Suppose we need In6As5P (Cm) with a mean nearest-neighbour distance of 2.44 Å, within 0.01 Å. Which share of In replaced by Al achieves this? Calculations with PBE in Quantum ESPRESSO will tell. Calculations are available only at the following settings: 0, 33.3, 66.7, 83.3 and 100 %.

A first calculation at 83.3 % returns 2.46 Å. So far the value is above the target. A second point at 66.7 % gives 2.47 Å. Wrong direction, then. A run at 100 %, on the opposite side, gives 2.44 Å. Since this result is within the tolerance of the target, no further run is needed.